Here we look for the biaxial strain in the (100) plane at which the strain normal to the plane of Gd2TiN3 (Immm) equals −1.178 %, within 0.100 %, based on PBEsol calculations in VASP 6.6.1. Runs are available only at the following settings: -2, -1, +1 and +2 %.

A first run at −1 % yields 0.629 %.

So far the result is too high. It is known that a crystal that is stretched in a plane usually gets thinner across it, which points the search toward +2 %. That run gives −1.126 %.

At +2 % the value is −1.126 %, which meets the target of −1.178 %. This took two runs in all.